**Matching a target formation energy within crystals that contain aluminium**

Among 9 crystals that contain aluminium, we look for one with a formation energy of -0.698 eV/atom within 0.080 eV/atom, calculating candidates one at a time with PBEsol in Quantum ESPRESSO. Previously calculated mean nearest-neighbour distances of the candidates are given in the table below.

| candidate | structure | mean nearest-neighbour distance (Å) |
|---|---|---|
| Al2NiCuRu2 | P4mm | 2.519 |
| Al3SbP2 | Imm2 | 2.411 |
| ScTaAl2 | Pmn2_1 | 2.632 |
| CaLiAlHg | F-43m | 2.938 |
| AlCuAg | P3m1 | 2.594 |
| ZnAlGa3CdO8 | R3m | 1.966 |
| AlAgRe2 | P4/mmm | 2.634 |
| AlFeF5 | Immm | 1.817 |
| Al2GaInP4 | P3m1 | 2.384 |

Among crystals that contain aluminium, a larger mean nearest-neighbour distance has mostly gone with a higher formation energy in earlier results. The choice is guided by this.

1. First, Al2NiCuRu2 is calculated, giving -0.303 eV/atom.
2. Too high. The next candidate has a smaller mean nearest-neighbour distance: Al2GaInP4, at 2.384 Å, gives -0.412 eV/atom.
3. A straight line through the last two results puts the target at a mean nearest-neighbour distance of about 2.030 Å. Of those left, ZnAlGa3CdO8 (1.966 Å) comes nearest and gives -1.977 eV/atom.

Based on the results so far and the search rule, the wanted crystal should have a mean nearest-neighbour distance between 1.966 Å and 2.384 Å, but none of the untried candidates falls in this range. The closest result was that of Al2GaInP4, -0.412 eV/atom.